Calculations with MACE-MPA-0 in MACE are used to find a suitable strain along [1-100] under uniaxial stress for GaInCu2O4 (P-3m1). The target is a transverse strain of -0.6 %. The tolerance is 0.1 %. Runs are possible only at the following settings: -2.4, -1.2, +1.2 and +2.4 %.

The starting setting is -2.4 %. The calculated value there is 0.7 %. The current value is too high. It is known that a crystal that is stretched in one direction usually shrinks across it. The search therefore moves to +1.2 %, which gives -0.3 %.

A linear estimate from the last two runs puts the target near +2.3 %. The closest setting that can be used is +2.4 %. It gives -0.6 %. This meets the tolerance. The workflow ends the search.